# Dependence of the strain normal to the plane of CeN (rock salt) on biaxial strain in the (111) plane

The task is to locate the biaxial strain in the (111) plane for which the strain normal to the plane of CeN (rock salt) equals 0.757 %, with a tolerance of 0.070 %. All runs use LAK in VASP. Because the runs were restricted to -1, -0.5, +0.5 and +1 %, intermediate settings are not considered here.

Starting at +1 %, the calculation returns −0.724 %.

As the result is too low and a crystal that is stretched in a plane usually gets thinner across it, the search moves to +0.5 %. That run gives −0.363 %.

Drawing a straight line through the two most recent results puts the target near −1.05 %. The closest setting that can be used, −1 %, yields 0.757 %.

The result is close enough to the target value of 0.757 %, so the search ends after three runs.